Calculations with PBE in GPAW are used to find the pressure at which NbN (rock salt) has a volume per atom of 10.67 Å³, to within 0.01 Å³. No settings other than 0, 1.5, 3 and 4.5 GPa were considered in the runs.

Starting at 0 GPa, a value of 10.72 Å³ is obtained. So far the value is too high. 1.5 GPa is tried next, since pressure lowers the volume per atom. It gives 10.67 Å³. The target is thus met within the tolerance after two runs.